The task is to find, among 8 crystals that contain sulfur, one with a mean nearest-neighbour distance within 0.02 Å of 2.45 Å. Each candidate requires a separate r2SCAN calculation in VASP.

For every candidate the mean atomic mass is available in advance:

| candidate | structure | mean atomic mass (u) |
|---|---|---|
| AlAgSeS | I2_12_12_1 | 61.47 |
| Na2SO4 | Fddd | 20.29 |
| MnCr2S4 | spinel | 41.02 |
| MgSnPbS3 | P3m1 | 74.40 |
| SbAs2Te2S | P-3m1 | 93.14 |
| Lu2Y2S5O | C2 | 70.41 |
| MgZn2CdSeS3 | Cm | 55.33 |
| Ge2SnS6 | C2 | 50.70 |

Rule from earlier results, limited to crystals that contain sulfur: a higher mean atomic mass mostly goes with a larger mean nearest-neighbour distance. This rule guides the choice. Run 1: AlAgSeS, 2.37 Å. Too low. Next: MgSnPbS3, with a higher mean atomic mass (74.40 u). Result: 2.79 Å. A straight line through the last two results puts the target at a mean atomic mass of about 63.93 u. Of the crystals left, Lu2Y2S5O comes nearest, with 70.41 u, and gives 2.48 Å. Outcome after three runs: no match. Expected range of mean atomic mass, from the results and the search rule: 61.47 u to 70.41 u. Untried candidates in this range: none. Closest result: Lu2Y2S5O, at 2.48 Å.